### Search of crystals of space group P3m1 for a given Fermi velocity

Goal: among 15 crystals of space group P3m1, find one with a Fermi velocity of 2.42 ×10⁵ m/s, within 0.20 ×10⁵ m/s. Fermi velocity is calculated one candidate at a time with PBEsol in GPAW. Before this step, each structure was relaxed with PBE.

Mean atomic mass, already available, per candidate:

```
candidate,mean atomic mass (u)
VSnBC,48
NbRuN2,55
TaNbW,153
CuSbSe2,86
InBAs2,69
GaInAsN,68
TaCoW,141
HfMoCN,75
BeNiO2,25
TaMoN2,76
CoCuPt,106
GeSnPb2,151
Hf2GeSn,137
InCuSn,99
MnZnPI,70
```

For crystals of space group P3m1, a higher mean atomic mass has mostly gone with a higher Fermi velocity in earlier results. That trend steers the selection.

1. Starting point TaNbW, result 4.95 ×10⁵ m/s.
2. Result too high. Next candidate CoCuPt, mean atomic mass 106 u, lower than before. Result 3.56 ×10⁵ m/s.
3. Straight-line estimate for mean atomic mass: 67 u. Of the remaining crystals, GaInAsN (68 u) comes closest. Result 4.06 ×10⁵ m/s.
4. GaInAsN goes the wrong way. Mean atomic mass alone does not decide the outcome. Result too high. Next candidate VSnBC, mean atomic mass 48 u, lower than before. Result 2.48 ×10⁵ m/s.

Match found after four runs: this is the crystal that was sought.